# Searching crystals that contain cobalt for a chosen volume per atom

Among 11 crystals that contain cobalt, we look for one with a volume per atom of 10.493 Å³, within 0.100 Å³. The volume per atom is calculated with PBEsol using VASP 6.6.1, for one candidate after another. The table below gives the known mean atomic mass of each candidate.

```
candidate,structure,mean atomic mass (u)
TiVCo4Sn2,P4/mmm,71
MnFeCoSn,F-43m,72
CoPdTe2Se2,P2/m,96
Fe5Co4Ni,P4/mmm,57
Mn2Co3Ni3,P-4m2,58
Mn2Fe3Co,P3m1,56
Fe8Co4NiPd3,Pmm2,66
CoPdSiGe,P4mm,67
CoNiF4,P2_1/c,32
GaCo3N,Pm-3m,52
MnFe2CoNi2Pd2,Pmmm,69
```

Earlier results for crystals that contain cobalt show that those with a higher mean atomic mass mostly have a larger volume per atom, and this guides the choice of candidates. We begin with MnFe2CoNi2Pd2. Its volume per atom comes out as 12.028 Å³. This is above the target. A lower mean atomic mass should help. Mn2Co3Ni3 has a mean atomic mass of 58 u, and its result is 10.450 Å³. This crystal therefore meets the target, and the search stops after two runs.